The formation energy of crystals of space group C2/m and the selection of a candidate

Which of 13 crystals of space group C2/m has a formation energy of -1.1760 eV/atom, within 0.0900 eV/atom, is settled here by calculating the candidates one after another with SevenNet-0 in SevenNet. The mean atomic mass is already known for every candidate and is listed below.

```
candidate	mean atomic mass (u)
CuAu3Sn4	141.16
La2LuAlO6	57.58
Hf8C3N3	107.57
Ti5SnAs6	67.30
Zr3Ti2NbN6	45.53
ZrHfSi4	63.68
La4InCuO8	61.57
Al4GeO8	23.73
Cd2Pb3Te5	148.44
Ti6CN5	30.77
Na5ReO6	33.10
Mg2Sb2O7	36.74
Zr6Al2CO	62.93
```

Among crystals of space group C2/m, a higher mean atomic mass has mostly gone with a higher formation energy in earlier results, and the choice of candidates follows this.

First, Zr3Ti2NbN6 is calculated, giving a formation energy of -1.5796 eV/atom.

Since the value is too low, a crystal with a higher mean atomic mass is chosen next. This is La4InCuO8, with 61.57 u, and it gives -2.6512 eV/atom.

The result for La4InCuO8 moved away from the target, against the rule of thumb, so mean atomic mass is not all that counts. The search continues. With the value too low, Hf8C3N3 follows, having a higher mean atomic mass of 107.57 u. It gives -1.2058 eV/atom.

Since the result is close enough to the target of -1.1760 eV/atom, this is the crystal sought, found after three runs.